Calculations with MACE 0.3.16, using MACE-MPA-0, are performed candidate by candidate in order to find which of 11 zinc vacancies has a defect formation energy of 2.70 eV, within 0.10 eV. From earlier work, the outward shift of the neighbours is available for each of the candidates, and is collected in the following table.

```
candidate   crystal structure                                                                  defect  mean outward shift of neighbours (Å)
Zn2InCuSe4              I-42m                                            Zn vacancy, cell of 31 atoms                                 −0.12
ZnCdSeS                  P3m1  Zn vacancy, −1.5% biaxial strain in the (0001) plane, cell of 35 atoms                                 −0.06
MgZnGe2O6                  R3                                            Zn vacancy, cell of 39 atoms                                  0.08
Zr4ZnGeC2               P-6m2                                            Zn vacancy, cell of 31 atoms                                  0.00
ZnO                      Imm2   Zn vacancy, −4.5% biaxial strain in the (110) plane, cell of 31 atoms                                  0.06
ZnAl2S4                spinel                                            Zn vacancy, cell of 27 atoms                                 −0.02
ZnCd3S4                 P-43m                                            Zn vacancy, cell of 31 atoms                                 −0.07
ZnCdO2                   P3m1                              Zn vacancy (site 3 of 3), cell of 35 atoms                                  0.41
Zn2SeS                  P-4m2                                            Zn vacancy, cell of 31 atoms                                 −0.09
ZnAl2O4                spinel                                            Zn vacancy, cell of 27 atoms                                  0.08
MgZn4CdO6                  Cm                              Zn vacancy (site 3 of 4), cell of 35 atoms                                  0.24
```

In earlier results for zinc vacancies, the outward shifts of the neighbours and defect formation energies have mostly risen together, a larger outward shift of the neighbours usually meaning a higher defect formation energy. The selection follows this pattern.

The first candidate is the Zn vacancy in ZnCdO2, whose defect formation energy comes out at 4.70 eV. This is too high, so a crystal with a smaller outward shift of the neighbours is taken next: the Zn vacancy in MgZn4CdO6, whose outward shift of the neighbours is 0.24 Å. It gives 4.23 eV. The next candidate, the Zn vacancy in MgZnGe2O6, has a smaller outward shift of the neighbours, namely 0.08 Å, since the last result was too high. Its value is 4.51 eV. That the Zn vacancy in MgZnGe2O6 moves the result away from the target indicates that the outward shift of the neighbours is only a partial guide. The search is continued. Being too high, the result points towards a smaller outward shift of the neighbours. The choice falls on the Zn vacancy in Zn2SeS (−0.09 Å), which gives 2.68 eV. The target of 2.70 eV is matched to within the tolerance, and the search among the crystals stops here.